Among 10 crystals that contain arsenic, one with a band gap of 6.072 eV, within 0.100 eV, is to be found. Candidates are calculated one at a time with Hartree-Fock in VASP 6.6.1. Prior to these calculations, all structures had been relaxed with r2SCAN. Known in advance for all candidates is the mean atomic mass, given in the following table.

```
candidate   structure  mean atomic mass (u)
Al5AsP4          Imm2                 33.37
Al3AsP2         I-4m2                 36.30
Ga5AsP4          Imm2                 54.74
In5AsP4          Imm2                 77.29
Ga3AsP2         I-4m2                 57.67
Cd2GeSnAs4        I-4                 89.48
CuAsN2          I-42d                 41.62
In3AsP2         I-4m2                 80.22
LuScAs2O8       I-4m2                 41.48
CdGeAs2         I-42d                 83.72
```

Previous results for crystals that contain arsenic indicate that a higher mean atomic mass mostly comes with a smaller band gap. Candidates were chosen with this in mind.

For In5AsP4, taken first, the band gap is 6.576 eV.

Since the last value exceeds the target, a candidate with a higher mean atomic mass is chosen. In3AsP2 (80.22 u) gives 6.489 eV.

To bring the result down, CdGeAs2 is calculated next, with a higher mean atomic mass of 83.72 u. It gives 6.320 eV.

A linear estimate from the last two results places the target near a mean atomic mass of 88.86 u. The closest remaining candidate, Cd2GeSnAs4 at 89.48 u, gives 6.052 eV.

The target of 6.072 eV is met by this crystal. The search is complete after four runs.